Which of these 9 crystals that contain bromine has a minimum direct gap of 3.840 eV, within 0.090 eV? We calculate the minimum direct gap one candidate at a time, using HSE06 in the unnamed plane-wave code.

Earlier runs already give the formation energy for all candidates. See the table.

```
candidate  structure  formation energy (eV/atom)
CsBaBr3         Pnma                       -2.30
CsPbBr3         Pnma                       -1.46
InSb2BrO4     P4/mmm                       -1.28
CsSnBr3         Pnma                       -1.34
CsGeBr3         Pnma                       -1.20
InBi2BrO4     P4/mmm                       -1.28
Ca2AuBrO2       R-3m                       -2.12
CsIBr2          R-3m                       -1.12
CsSrBr3         Pnma                       -2.24
```

Guide for the choice: among crystals that contain bromine, a higher formation energy has mostly come with a smaller minimum direct gap in earlier results. InSb2BrO4 is calculated first and gives 2.586 eV. Too low, so we look for a lower formation energy. Ca2AuBrO2 has -2.12 eV/atom. It gives 4.072 eV. Too high. We choose CsPbBr3, with a higher formation energy of -1.46 eV/atom. It gives 3.876 eV. This is the crystal in question, and the search is done.